# On the biaxial strain in the (10-10) plane needed for a given maximum zone-centre phonon frequency without LO shift in AlAs (wurtzite)

For AlAs (wurtzite), the aim is a maximum zone-centre phonon frequency without LO shift of 346.6 cm⁻¹, within 0.7 cm⁻¹, and the biaxial strain in the (10-10) plane needed for it is sought through calculations with PBEsol in Quantum ESPRESSO. Runs could be performed at 0, +1.2, +2.4 and +3.6 % and at no other settings.

To begin with, a run at 0 % gives 357.2 cm⁻¹.

With the first run placed at the extreme end of the range and its result too high, the search could only move in one direction. +1.2 % was therefore tried next, giving 350.8 cm⁻¹.

The last two runs, joined by a straight line, point to about +2.0 %. The closest available setting, +2.4 %, gives 346.5 cm⁻¹.

That result is within the tolerance, and no further runs were needed.